The aim is to find the biaxial strain in the (001) plane at which Fe3Co7 (Amm2) has a density of states near the Fermi level of 1.522 states/eV per atom, to within 0.010 states/eV per atom. Calculations were carried out with PBEsol in GPAW. Calculations are available only at -2, -1, 0, +1 and +2 %.

The value obtained at 0 %, the starting point, is 1.310 states/eV per atom. Being below the target, the first value does not by itself indicate how to proceed, so +2 % is tried next and gives 1.260 states/eV per atom. Since the last change was in the wrong direction, -1 % is tried instead and yields 1.381 states/eV per atom. The last step went in the right direction but not far enough, so the next run is at -2 %, which gives 1.521 states/eV per atom. This agrees with the target of 1.522 states/eV per atom within the tolerance, and the search ends after four runs.